This section finds the pressure that gives Al2BN3 (P6_3mc) a minimum direct gap of 4.751 eV. The tolerance is 0.020 eV. PBEsol calculations in SIESTA are used. The geometries used here come from a prior r2SCAN relaxation. The available settings are 0, 4, 8 and 12 GPa. No other settings can be run.

The search begins at 4 GPa, which gives 4.900 eV.

The result exceeds the target. With one point the direction is unknown, so we try 12 GPa, which gives 5.162 eV.

Drawing a straight line through the last two results gives about -0.5 GPa. At 0 GPa, the nearest setting, the result is 4.740 eV.

This lies within the tolerance. The search stops here, after three runs.

The full list of runs is given below, in run order.

```json
[
  {"pressure (GPa)": 4, "minimum direct gap (eV)": 4.900},
  {"pressure (GPa)": 12, "minimum direct gap (eV)": 5.162},
  {"pressure (GPa)": 0, "minimum direct gap (eV)": 4.740}
]
```